Using PBE+D3 in CP2K, we calculated the minimum direct gap of one candidate at a time, looking among 9 crystals of space group I-4m2 for a value of 1.05 eV within 0.05 eV. All crystal structures had been relaxed beforehand with PBEsol.

Before any runs were made, the mean atomic mass of every candidate was available, and the table listed it.

```
candidate    mean atomic mass (u)
In5As2P3                    81.69
Al2Ga2B3As7                 53.59
Al5As2P3                    37.77
AlIn2Sb3                   103.65
BaLiGaP2                    55.19
Al5In2As7                   63.50
Al5In2Sb7                   86.92
Al5In2P7                    41.53
Ga5As2P3                    59.14
```

Among crystals of space group I-4m2, earlier results showed that the minimum direct gap was mostly smaller where the mean atomic mass was higher. The search followed this trend.

Starting with Al5As2P3, we found a minimum direct gap of 1.64 eV. Since the last result was too high, a candidate with a higher mean atomic mass was taken. For Ga5As2P3 (59.14 u), 1.20 eV was obtained. The linear estimate from the last two runs was a mean atomic mass of about 66.43 u. Among the crystals left, Al5In2As7, at 63.50 u, was nearest, and its calculation gave 1.11 eV. The last value exceeded the target, so In5As2P3, with its higher mean atomic mass of 81.69 u, was calculated next, giving 0.21 eV. After four runs, the search was stopped. The results gathered and the guiding rule placed the mean atomic mass of the wanted crystal between 63.50 u and 81.69 u, but no remaining candidate had a value there. Of the crystals computed, Al5In2As7 came closest, with 1.11 eV.